### Step by step: choosing the share of Se replaced by S for a wanted lattice parameter a in TlSe (I4/mcm)

In this example, the question is at which share of Se replaced by S the lattice parameter a of TlSe (I4/mcm) reaches 7.8715 Å, within 0.0200 Å. To answer it, we run calculations with rev-vdW-DF2 in CP2K. Keep in mind that runs can only be done at the following settings: 0, 25, 50, 75 and 100 %.

Our first try is at 50 %, and it gives 7.9849 Å. That is too high. With only one run, we do not yet know which way to go, so a second run is made at 75 %. It gives 7.9123 Å. From the last two runs, a linear estimate puts the target at roughly 89 %. We take 100 %, the nearest available setting, and obtain 7.8330 Å. Here no available setting hits the target. Between 75 % and 100 %, two neighbours, the results fall on either side of 7.8715 Å, and both miss the tolerance. The nearest result comes from 100 %: 7.8330 Å. A straight-line estimate puts the target at about 88 %.